**Adjusting the strain along [001] under uniaxial stress to obtain a chosen electronic permittivity for Ge2Se3S (C2)**

In this section I look for the strain along [001] under uniaxial stress that brings the electronic permittivity of Ge2Se3S (C2) to 6.711, within 0.010, with calculations done in the unnamed plane-wave code at the PBE level. Only the settings -1.6, -0.8, 0, +0.8 and +1.6 % were available for the runs.

The search begins at 0 %, where the result is 6.764. This is too high, and one run alone does not show which way to go, so a second run was made at -0.8 %, which gives 6.826. The last two runs give a straight line that meets the target at roughly +0.68 %, and the run at the closest available setting, +0.8 %, gives 6.706. As this falls within the allowed deviation from 6.711, the search stopped here, having taken three runs in total.